The task is to find the thickness of a film with (11-20) faces at which the band gap of MgCdSe2 (R3m) reaches 2.33 eV, within 0.03 eV, using r2SCAN calculations in the unnamed code. The available settings were limited to 4.3, 6.5, 8.6 and 10.8 Å.

With the setting at 4.3 Å, the first result is 2.93 eV. With the first setting already at the limit of the range and its result too high, every remaining candidate lies on one side. Next in line is 6.5 Å, with a result of 2.49 eV. Since the value moved toward the target without reaching it, the setting is pushed on to 8.6 Å. The result is 2.48 eV. That step was in the right direction yet too small. Going further, to 10.8 Å, gives 2.35 eV. This is within the tolerance, and the search ends after four runs.